## Search over biaxial strain in the (001) plane for a target density of Zr2HfTiSi4 (Pm)

The aim is a density of 6.579 g/cm³ for Zr2HfTiSi4 (Pm), within 0.010 g/cm³, and the biaxial strain in the (001) plane needed for it is determined by calculation (PBE, VASP 6.6.1). Only the settings -3, -2, -1 and 0 % are available for the runs.

A first run was made at 0 %, giving 6.389 g/cm³.

The result so far is too low. Given that stretching a crystal usually lowers its density, the appropriate next setting is -2 %, and the value obtained with it is 6.582 g/cm³. The tolerance is met, so the search is ended here.